Among 9 crystals that contain arsenic, the one with an effective hole mass of 0.143 mₑ is to be found, to within 0.004 mₑ. The candidates are calculated one at a time in SIESTA with PBE. A different method, PBEsol, had been used to relax the crystal structures before these calculations were made. The table below gives the minimum direct gap for each candidate, as obtained in earlier calculations.

```
candidate            minimum direct gap (eV)
Al4GaAs5 (Imm2)                         1.59
AlGa4SbAs4 (Cm)                         0.50
AlGa2As2P (Cm)                          1.49
Al3Ga2As4P (I-4m2)                      1.32
AlGa4As4P (Cm)                          1.18
Al2Ga3As2P3 (Imm2)                      1.53
Al2InSb2As (Imm2)                       0.90
AlGa2SbAs2 (Pmn2_1)                     0.69
BaCdAsF (P4/nmm)                        1.10
```

For crystals that contain arsenic, the minimum direct gap and the effective hole mass have mostly risen together in earlier results: a larger minimum direct gap went with a larger effective hole mass. The next candidate is chosen on this basis. The first candidate is AlGa4As4P, for which an effective hole mass of 0.153 mₑ is obtained. The value is too high. The next candidate is therefore Al2InSb2As, whose minimum direct gap of 0.90 eV is smaller, and 0.140 mₑ is found for it. With this crystal the target is reached, so no further candidates need to be calculated.